## Searching crystals of four elements for a given transverse speed of sound

Here the aim is to find, among 15 crystals of four elements, one with a transverse speed of sound of 2.0 km/s, within 0.1 km/s. The calculations use MACE-MPA-0 in MACE 0.3.16 and cover one candidate at a time.

For each candidate, the known mean atomic mass is listed below.

```
candidate    structure  mean atomic mass (u)
MgCd2HgSe4        Pmm2                  95.7
TiMoCN            P3m1                  42.5
YScGa2O6            R3                  36.9
Zr4W3MoSi8          Pm                  77.3
AlGaB2O6           R-3                  21.4
Al2Ga3InSb6         Cm                  92.4
CoNiSi2Ge2         R3m                  53.2
MnFe7Ni5Ir        P4mm                  66.5
Al4Bi2SbAs       P-4m2                  90.3
CrAlMoC         P6_3mc                  46.7
ScGa3B4O12         R32                  24.5
ZrNb2CN2         P-3m1                  52.8
VCrCN           P4/mmm                  32.2
Y2AlInN4         P-4m2                  47.0
Al2Ag2SeS3          C2                  55.6
```

Earlier work on crystals of four elements gives a rule. A higher mean atomic mass mostly means a lower transverse speed of sound. The search follows this rule. The search starts with YScGa2O6. It gives 3.6 km/s. The result is too high. The next candidate is MnFe7Ni5Ir, with a higher mean atomic mass of 66.5 u. It gives 3.1 km/s. This is too high. So the next candidate should have a higher mean atomic mass. It is Al2Ga3InSb6, with a mean atomic mass of 92.4 u. It gives 1.5 km/s. A straight line through the last two results puts the target at a mean atomic mass of about 84.3 u. Of the candidates left, Al4Bi2SbAs comes nearest, at 90.3 u. It gives 2.0 km/s. That matches the target. No further crystal needs to be checked.